## Biaxial strain in the (100) plane as a control parameter for the band gap of TiSi3O8 (Cmmm)

The biaxial strain in the (100) plane at which the band gap of TiSi3O8 (Cmmm) equals 2.51 eV within 0.01 eV is sought. Calculations are carried out with SCAN in VASP. Relaxed structures from PBEsol served as input for the calculations reported here. The available settings are limited to -2.4, -1.6, -0.8 and 0 %, and no runs are possible at other values.

The search is started at 0 %, where 2.25 eV is found.

The first run was made at the extreme setting of the range, and the value obtained there was too low. Only settings on one side remain, so -0.8 % is run next. It gives 2.34 eV.

A straight line through the last two runs reaches the target at about -2.31 %. The nearest available setting, -2.4 %, is used next and gives 2.51 eV.

With this result inside the tolerance, the search is complete after three runs.